We look for a volume per atom of 16.55 Å³, within 0.60 Å³, among 12 crystals of three elements. Each candidate is calculated in turn with PBE in GPAW. The table below gives the known mean atomic mass of each candidate.

| candidate | mean atomic mass (u) |
|---|---|
| MgGeN2 (P3m1) | 31 |
| Mg3In3Si2 (Pm) | 59 |
| VWC2 (P-4m2) | 65 |
| GaCd3N (Pm-3m) | 84 |
| MnGaPt (P6_3/mmc) | 107 |
| FeAsO3 (R3m) | 36 |
| LiAu2Sb2 (I4/mmm) | 129 |
| AlB5N6 (R3) | 14 |
| HfRhGe (P-62m) | 118 |
| ZrHfO4 (P4/mmm) | 56 |
| ZrHfC2 (R-3m) | 73 |
| BaCd3Te4 (Pm-3m) | 123 |

Among crystals of three elements, a higher mean atomic mass has mostly gone with a larger volume per atom in earlier results. The search uses this to pick candidates.

The first candidate is BaCd3Te4, with a volume per atom of 33.64 Å³.

Since the value lies above the target, we take FeAsO3, whose mean atomic mass is lower at 36 u. Its result is 13.40 Å³.

The linear estimate from the last two results is a mean atomic mass of about 50 u. The closest remaining candidate is ZrHfO4 (56 u). It gives 11.05 Å³.

The calculation for ZrHfO4 moved away from the target. The mean atomic mass does not decide everything, and the search continues from here. Since the value lies below the target, we take ZrHfC2, whose mean atomic mass is higher at 73 u. Its result is 12.81 Å³.

Through the last two results a straight line suggests a mean atomic mass near 109 u. MnGaPt, at 107 u, is the nearest of the remaining candidates and gives 15.09 Å³.

Too low, so a higher mean atomic mass is wanted next. HfRhGe, with 118 u, gives 16.68 Å³.

That matches the target 16.55 Å³ within the tolerance, and the search ends after six runs.